How the strain along [100] under uniaxial stress controls the band gap of ZrHfBr4Cl4 (P2)

For ZrHfBr4Cl4 (P2), the band gap depends on the strain along [100] under uniaxial stress. The aim is a band gap of 2.937 eV, within 0.002 eV. We calculate it with PBE in CP2K 2026.2. The structures used here come from an earlier relaxation with PBE+D3(BJ). Calculations are available only at the following settings: -1.5, 0, +1.5 and +3 %.

The search starts at 0 %, which gives 2.932 eV.

This is too low. One run does not show which way to go. A second run is therefore made at +3 %. It gives 2.860 eV.

The result moved further from the target. The next setting, -1.5 %, lies on the other side. There the value is 2.944 eV.

The target of 2.937 eV falls between the results of -1.5 % and 0 %, which are adjacent settings. Both miss the tolerance. We therefore report 0 % as the closest, with 2.932 eV. A linear estimate gives about -0.6 % for the target.